**Screening crystals of four elements for a target effective hole mass**

Among 12 crystals of four elements, a crystal with an effective hole mass of 0.677 mₑ, within 0.050 mₑ, was sought. Candidates were calculated one after another using LDA in CP2K 2026.2. Before these calculations, the structures had been relaxed with PBEsol. The following values of minimum direct gap, one per candidate, came from earlier calculations.

```
candidate	minimum direct gap (eV)
Sc2AlBiO6 (P-6m2)	1.9
MgZn4Hg3S8 (Pm)	0.5
Sc2In3B3N8 (Pm)	1.0
ZrTiZn2O6 (R3)	2.7
Al4In3As4P3 (R3m)	0.7
Zn6Te3Se2S (Pm)	0.8
AlGa4BN6 (P3m1)	2.5
Y2GaInO6 (P-6m2)	2.6
ScGaCu2O4 (P-3m1)	1.5
Ga4InAs2P3 (Cm)	0.6
Sc2Al3BN6 (Cm)	3.0
Al2Ga3InN6 (Cm)	1.8
```

In earlier results for crystals of four elements, a larger effective hole mass was mostly found where the minimum direct gap was larger. This trend guided the search.

Starting with AlGa4BN6, the result was 0.562 mₑ. The value was too low. The search moved to a larger minimum direct gap with ZrTiZn2O6 (2.7 eV), which gave 1.541 mₑ. A straight line through the last two results put the target at a minimum direct gap of about 2.5 eV. Of the remaining candidates, Y2GaInO6 came nearest, with 2.6 eV, and it gave 1.127 mₑ. Outcome of the search: no match. Following the results and the rule used to choose candidates, the minimum direct gap of the wanted crystal was expected to lie between 2.5 eV and 2.6 eV. No untried candidate was in that window. The closest value, 0.562 mₑ, came from AlGa4BN6.